## Finding the strain along [100] under uniaxial stress at which W2Mo2Te7S (Pm) reaches a given mean nearest-neighbour distance

In this exercise, the strain along [100] under uniaxial stress is varied until the mean nearest-neighbour distance of W2Mo2Te7S (Pm) equals 2.6544 Å within 0.0005 Å. The values are calculated with rev-vdW-DF2 using VASP 6.6.1. The admissible settings for a run are -2, -1, 0, +1 and +2 %. No other values can be treated.

Starting at 0 %, we obtain 2.6523 Å.

As the value found so far is too low and stretching a crystal usually moves its atoms apart, the search continues with +1 %. The result at this setting is 2.6545 Å. The result therefore meets the target within the tolerance. In total, two runs were needed.